Mean nearest-neighbour distance across crystals that contain sodium: locating a match

The search covers 11 crystals that contain sodium. Goal: a mean nearest-neighbour distance of 2.996 Å, within 0.040 Å. Each candidate is run separately with r2SCAN+SOC in the unnamed code. The mean atomic mass is already known for every candidate:

| candidate | mean atomic mass (u) |
|---|---|
| Na3VO4 (I-42m) | 23.0 |
| NaTaO3 (cubic perovskite) | 50.4 |
| Na2MgHg (P6_3/mmc) | 67.7 |
| Na3P (ReO3 type) | 25.0 |
| Ba2Na3SrP3 (Amm2) | 58.2 |
| NaSrP (P-62m) | 47.2 |
| Na2CdPb (F-43m) | 91.4 |
| Na4Ag5P3 (P-1) | 60.4 |
| BaNaP (P-62m) | 63.8 |
| Cs2NaYBr6 (Fm-3m) | 85.7 |
| BaNaZr2O6 (P4/mmm) | 43.9 |

The choice rests on earlier results for crystals that contain sodium. There, the mean nearest-neighbour distance is mostly larger where the mean atomic mass is higher. A first run on Cs2NaYBr6 returns a mean nearest-neighbour distance of 3.037 Å. The last result is above the target, so the search moves to a lower mean atomic mass. Na2MgHg, with 67.7 u, gives 3.024 Å. This is the crystal that was looked for.